Problem: at which pressure does the lattice parameter c of Al4GaInN6 (P3m1) reach 15.5462 Å, within 0.0100 Å? I answer this with PET-OMat-S calculations in UPET 0.3.1. Only the following settings can be computed: 0, 2.5, 5, 7.5 and 10 GPa.

Starting at 0 GPa, I get 15.6814 Å.
With the value too high, I use the fact that pressure usually shortens the lattice parameters and pick 2.5 GPa next. This gives 15.6092 Å.
A straight line through the last two runs reaches the target at about 4.7 GPa. The nearest available setting is 5 GPa, which gives 15.5412 Å.
The result lies within the tolerance, and I end the search.

All runs from the steps above are listed below in the order I made them.

\begin{tabular}{lr}
\hline
pressure (GPa) & c (Å) \\
\hline
0 & 15.6814 \\
2.5 & 15.6092 \\
5 & 15.5412 \\
\hline
\end{tabular}